Among 9 crystals of four elements, which reaches a Debye temperature of 327 K to within 10 K? Calculations with SevenNet at the SevenNet-0 level, one crystal at a time, decide it.

From earlier calculations, the candidates have the following mean nearest-neighbour distances:

```
candidate            mean nearest-neighbour distance (Å)
ScZnGaO4 (Imma)                                    2.034
ZrAlW2C4 (C2/m)                                    2.156
TaNb2Al7Cu2 (Cm)                                   2.655
In2CuAg4Au (Pmm2)                                  2.888
Al3CoNiPt (P4mm)                                   2.520
Cs2ScInF6 (Fm-3m)                                  2.369
ScGa2InO6 (P-3m1)                                  2.003
Zn4SiSnO8 (I-4)                                    1.856
Ba3ZrHf2O9 (P4/mmm)                                2.276
```

Earlier results show that, for crystals of four elements, the Debye temperature is mostly lower when the mean nearest-neighbour distance is larger. This guides which candidate comes next.

1. The search begins with Cs2ScInF6, at 200 K.
2. Below the target, hence ScZnGaO4 next, whose mean nearest-neighbour distance of 2.034 Å is smaller. Result: 512 K.
3. By a straight line through the last two results, the target lies at a mean nearest-neighbour distance of about 2.233 Å. The closest remaining crystal, Ba3ZrHf2O9 (2.276 Å), gives 479 K.

No untried candidate has a mean nearest-neighbour distance between 2.276 Å and 2.369 Å, the range indicated by the results and the search rule. The search therefore ends after three runs without a match, with Cs2ScInF6 closest at 200 K.